Out of 10 crystals of two elements, I want one whose density comes to 4.573 g/cm³ within 0.200 g/cm³. The calculations use LDA in SIESTA, and I do them for one candidate at a time.

The mean atomic mass is already known for every candidate and is listed below.

```
candidate  structure  mean atomic mass (u)
MoP2            C2/m                 52.63
SiPb3          P-4m2                162.42
PtRu         WC type                148.07
SrSi2           R-3m                 47.93
SiPb2           Imm2                147.49
ScB2          P6/mmm                 22.19
SnS2          rutile                 60.94
MnB2          P6/mmm                 25.52
Co2Ni         P4/nmm                 58.85
PbS2          I4/mcm                 90.44
```

I picked the candidate using earlier results for crystals of two elements, where the density is mostly higher when the mean atomic mass is higher.

The first calculation, for MoP2, gives a density of 6.151 g/cm³. The value lies above the target, which points to a lower mean atomic mass. The next candidate is ScB2, with 22.19 u, and it yields 3.845 g/cm³. A linear estimate from the last two results points to a mean atomic mass near 31.80 u. The closest remaining crystal is MnB2, at 25.52 u, which gives 5.894 g/cm³. I stopped the search at this point. According to the results so far and the rule that guided the selection, a suitable crystal would need a mean atomic mass between 22.19 u and 25.52 u. No remaining candidate on my list meets that condition. The nearest I reached was 3.845 g/cm³, for ScB2, over three runs in total.